Matching a target estimated Vickers hardness within crystals that contain phosphorus

Which of 12 crystals that contain phosphorus reaches an estimated Vickers hardness of 11.1 GPa within 0.1 GPa? We answer this by calculating each candidate in turn with MACE-MPA-0+D3(BJ) in MACE. Each candidate already has a calculated volume per atom, shown in the table.

\begin{tabular}{lrr}
\hline
candidate & structure & volume per atom (Å³) \\
\hline
Al4AsP3 & Amm2 & 20.712 \\
GaIn3AsP3 & Pm & 25.142 \\
In3AsPN & Cm & 22.440 \\
GaP & zinc blende & 20.216 \\
Ga4SbAs2P & P3m1 & 23.664 \\
Ga4SbAsP2 & P-42m & 22.762 \\
GaBSbP & P3m1 & 19.254 \\
In4As3P & P-43m & 27.957 \\
Al3PN2 & Imm2 & 12.899 \\
Al3Ga3SbAs3P2 & P31m & 22.767 \\
Al4AsP3 & P-43m & 20.730 \\
In5SbAs2P2 & Imm2 & 28.559 \\
\hline
\end{tabular}

The choice follows a trend in earlier results for crystals that contain phosphorus: a larger volume per atom usually comes with a lower estimated Vickers hardness.

The first candidate is Al4AsP3 (P-43m), and its estimated Vickers hardness comes out as 6.4 GPa.

Since the value lies below the target, we choose a smaller volume per atom and calculate GaBSbP (19.254 Å³), which gives 6.1 GPa.

The rule of thumb fails for GaBSbP, whose result moves away from the target, showing that the volume per atom does not settle everything. The search proceeds. Since the value lies below the target, we choose a smaller volume per atom and calculate Al3PN2 (12.899 Å³), which gives 11.0 GPa.

It is the crystal the search is after, so no further candidate is checked.